We want the thickness of a film with (10-10) faces at which HgTe (wurtzite) has an ionisation energy of 5.12 eV, give or take 0.01 eV, and find it with HSE03 in VASP 6.6.1. Structures were not relaxed in these runs but taken from a prior relaxation with PBEsol. We can run calculations at 4, 8, 12 and 16 Å and at no other settings.

We start at 4 Å, which gives 5.31 eV. The first setting tried sits at the edge of the range, and the result was too high. Only settings on one side are left to try. 8 Å comes next and yields 5.17 eV. Since the last step fell short of the target while moving the right way, we continue to 16 Å. The result is 5.12 eV. This meets the target of 5.12 eV within the tolerance, so no further runs are needed.

Here is the full list of runs from this section, in the order they were run.

```
thickness (Å),ionisation energy (eV)
4,5.31
8,5.17
16,5.12
```